## Selecting a crystal by its elastic constant C13 from among crystals of three elements

The task is to find, among 14 crystals of three elements, a crystal with an elastic constant C13 of 118 GPa, within 4 GPa. Candidates are calculated one after another with PET-MAD-S 1.6 in UPET. Values of the mean nearest-neighbour distance from earlier calculations are available for all candidates and are listed below.

```
candidate	mean nearest-neighbour distance (Å)
TaSi7C8 (R3m)	1.898
YPd3Ge (P4mm)	2.517
TiTaAl6 (P-6m2)	2.720
SnPb4Se5 (I4/mmm)	3.056
BaHfZn2 (P4/mmm)	2.963
TiMoC (I-4m2)	2.046
Sr2AgPt (R3m)	2.961
Na2Li3F5 (I4/mmm)	1.999
LiNbO3 (R3c)	1.911
BaHfS3 (P3m1)	2.672
TaAlC2 (R-3m)	2.177
ScInN2 (P-4m2)	2.125
Si6SnPb (R3m)	2.453
Ta5NbN6 (P-62m)	2.083
```

For crystals of three elements, earlier results indicate that a larger mean nearest-neighbour distance mostly goes with a lower elastic constant C13, and the choice of candidates is guided by this.

Starting with BaHfZn2, the elastic constant C13 is found to be 40 GPa. The value is below the target, which points to a smaller mean nearest-neighbour distance. Accordingly, Ta5NbN6 (mean nearest-neighbour distance 2.083 Å) is calculated and gives 118 GPa. This crystal is therefore the one that was sought, and the search ends here.